Which of 14 crystals of space group R-3 that contain oxygen has a minimum direct gap of 2.70 eV, within 0.10 eV? The candidates are calculated one by one with PBEsol in CP2K 2026.2. Prior to these calculations, all structures were relaxed with PBE.

The known mean atomic masses of the candidates are listed in the table below.

```json
[
  {"candidate": "AlGaO3", "mean atomic mass (u)": 28.9},
  {"candidate": "GePbB2O6", "mean atomic mass (u)": 39.7},
  {"candidate": "Li2NbBiO6", "mean atomic mass (u)": 41.2},
  {"candidate": "Li6TeO6", "mean atomic mass (u)": 20.4},
  {"candidate": "TaAg2SbO6", "mean atomic mass (u)": 61.4},
  {"candidate": "Al3GaO6", "mean atomic mass (u)": 24.7},
  {"candidate": "La2AlGaO6", "mean atomic mass (u)": 47.1},
  {"candidate": "Li8HfO6", "mean atomic mass (u)": 22.0},
  {"candidate": "Li8PbO6", "mean atomic mass (u)": 23.9},
  {"candidate": "Hf8O13", "mean atomic mass (u)": 77.9},
  {"candidate": "Li8SnO6", "mean atomic mass (u)": 18.0},
  {"candidate": "Li2TaNbO6", "mean atomic mass (u)": 38.4},
  {"candidate": "Li8TiO6", "mean atomic mass (u)": 13.3},
  {"candidate": "ZnSnO3", "mean atomic mass (u)": 46.4}
]
```

The choice is guided by earlier results for crystals of space group R-3 that contain oxygen, in which those with a higher mean atomic mass mostly have a smaller minimum direct gap.

The search begins with Al3GaO6, which gives 4.44 eV.

As the value exceeds the target, the next candidate is chosen with a higher mean atomic mass. This is La2AlGaO6 (47.1 u), which yields 4.42 eV.

The result lies above the target. Moving to a higher mean atomic mass, the next candidate is Hf8O13, at 77.9 u, and it gives 0.97 eV.

A straight line through the last two results puts the target at a mean atomic mass of about 62.5 u. Of those left, TaAg2SbO6 comes nearest (61.4 u), and it gives 1.49 eV.

After four runs, no crystal satisfying the criterion has been found. The results obtained and the rule that directed the search indicate a mean atomic mass in the range from 47.1 u to 61.4 u for the wanted crystal. No candidate that has not yet been tried lies in this range. The nearest value recorded is 1.49 eV, for TaAg2SbO6.